Sought: a crystal among 10 crystals that contain germanium whose band gap is 1.770 eV, within 0.200 eV. The band gap is obtained with PBE0 in the unnamed code, for one candidate at a time. The structures used here were obtained beforehand by relaxation with PBEsol. Below, the mean atomic mass, already known for every candidate, is listed.

```
candidate    structure  mean atomic mass (u)
Hf3Si4GeO16         P1                    41
W2MoGe6           C222                   100
Si6GeSn3C2          P3                    52
Si4GeSnO12        C222                    28
Si3Ge3N8            Pm                    30
ZrHfTiGeO8         I-4                    43
Si2GeSn           P31m                    62
ZnGeN2             R3m                    42
Zr2TiGe3O9        Amm2                    39
HfSi2GeO8         P2_1                    36
```

Among crystals that contain germanium, a higher mean atomic mass has mostly been found together with a smaller band gap in earlier results, and the selection was guided accordingly.

The first candidate is W2MoGe6, and its band gap comes out as 0.000 eV. A crystal with a lower mean atomic mass is required, as the last value is too low. Si2GeSn, whose mean atomic mass is 62 u, yields 1.477 eV. The straight line through the two latest results indicates a mean atomic mass of about 54 u. Among those left, Si6GeSn3C2, at 52 u, is nearest. It yields 1.687 eV. The target of 1.770 eV is matched within the tolerance by this crystal, and the search was closed after three runs.